# Finding the biaxial strain in the (110) plane at which Ru2Bi2O7 (Fd-3m) reaches a target volume per atom

The volume per atom of Ru2Bi2O7 (Fd-3m) should come to 12.52 Å³, within 0.01 Å³. Calculations in MACE with MACE-MPA-0+D3(BJ) show at which biaxial strain in the (110) plane this happens. Runs are possible only at -1.5, -1, -0.5 and 0 %.

A run at 0 % opens the search with 12.64 Å³. The current result is too high. It is known that stretching a crystal usually gives it more volume. This points to -1 %, which gives 12.52 Å³. That is within the tolerance. The search ends after two runs.